### Searching crystals that contain calcium for a target effective electron mass

In this example we had 10 crystals that contain calcium and wanted to find one with an effective electron mass of 0.492 mₑ, within 0.020 mₑ. We calculated the effective electron mass with GLLB-SC in GPAW, one candidate at a time. All structures had been relaxed with PBE before we ran the calculations described here. Before starting, we collected the minimum direct gap of every candidate from earlier calculations, as shown in the following table.

```
candidate  structure  minimum direct gap (eV)
CaMg2Sb2       P-3m1                    2.503
CaCdF4          Pmmn                    7.726
CaO        rock salt                    7.646
CaCN2           R-3m                    7.367
CaCdF4          R-3m                    8.084
CaPbTe2       P4/mmm                    1.812
CaClF         P4/nmm                    9.818
Ca3In2N4        C2/c                    2.079
Ca2PI           R-3m                    3.690
KCaCO3F        P-6m2                    8.750
```

Our choice was guided by earlier results for crystals that contain calcium. In those, a larger minimum direct gap had mostly come with a larger effective electron mass.

We began with CaPbTe2 and obtained an effective electron mass of 0.157 mₑ. This was too low, so next we chose a crystal with a larger minimum direct gap: CaO, whose minimum direct gap is 7.646 eV. It gave 0.643 mₑ. The result was above the target. We therefore picked CaCN2, with a smaller minimum direct gap of 7.367 eV, and got 0.615 mₑ. We were above the target. Following the rule of thumb, we tried Ca2PI, whose minimum direct gap of 3.690 eV is smaller. The result was 0.487 mₑ. Since this matched the target of 0.492 mₑ closely enough, we had found the crystal we wanted.